Problem: which of 12 films with (10-10) faces has a maximum atomic spin moment of 0.416 μB, to within 0.090 μB? We calculate the maximum atomic spin moment with PBEsol in VASP 6.6.1, one candidate at a time.

Before starting, it helps to collect what earlier calculations tell us about the density of states near the Fermi level of each candidate:

| candidate | crystal structure | film | DOS within 0.2 eV of the Fermi level (states/eV per atom) |
|---|---|---|---|
| MgCo2(10-10) | P6_3/mmc | 12.3 Å | 1.076 |
| MnSe(10-10) | NiAs type | 6.5 Å | 0.554 |
| Ba2TiMnSe6(10-10) | P-3m1 | 18.0 Å | 0.329 |
| CoAg(10-10) | NiAs type | 4.6 Å | 1.267 |
| Ba2TiMnTeSe5(10-10) | – | 12 Å, Te at the surface | 0.357 |
| TiCoGe(10-10) | P-62m | 21.1 Å | 0.845 |
| HfFeGe(10-10) | P-62m | 11.2 Å | 0.782 |
| InNi3(10-10) | P6_3/mmc | 4.6 Å | 1.310 |
| CrPtTe4(10-10) | P-3m1 | 6.9 Å | 0.546 |
| Co3Ni2Ir(10-10) | P-3m1 | 8.8 Å | 1.303 |
| FePd(10-10) | R-3m | 4.6 Å | 0.778 |
| Co(10-10) | hcp | 10.6 Å | 0.895 |

Earlier results for films with (10-10) faces show that those with a higher density of states near the Fermi level mostly have a smaller maximum atomic spin moment. We use this to decide which candidate to try next. For FePd(10-10), the first crystal we calculate, the maximum atomic spin moment is 2.988 μB. That is too high, so the next candidate has a higher density of states near the Fermi level: InNi3(10-10), with 1.310 states/eV per atom. It gives 0.395 μB. So this is the crystal we were looking for.